Tuning BaMoO3 (cubic perovskite) to a wanted volume per atom by varying the biaxial strain in the (110) plane

At what biaxial strain in the (110) plane does BaMoO3 (cubic perovskite) reach a volume per atom of 13.36 Å³, to within 0.02 Å³? Calculations with r2SCAN in VASP can settle this. Only the following settings are available for the runs: 0, +1, +2 and +3 %.

The first run, at 0 %, gives 13.21 Å³. At this point the result is too low. The physics helps here: stretching a crystal usually gives it more volume. So +1 % is the sensible next step, and it returns 13.35 Å³. The result is within the tolerance around the target, which ends the search after two runs.